Finding the biaxial strain in the (0001) plane that gives Na2SO (P31m) the wanted volume per atom

The question for this entry: at which biaxial strain in the (0001) plane does the volume per atom of Na2SO (P31m) reach 18.486 Å³, within 0.050 Å³? We answer it with MACE-MPA-0 calculations in MACE 0.3.16. The setup allows runs at -2, -1, 0, +1 and +2 % and at nothing in between.

We start at -1 % and get 17.686 Å³.

Our last value was too low, and since stretching a crystal usually gives it more volume, we know where to look next. The run at 0 % gives 17.938 Å³.

The linear estimate from the two latest results is about +2.2 %. At +2 %, the nearest available setting, the result is 18.466 Å³.

This is close enough to the target of 18.486 Å³, and the search stops after three runs.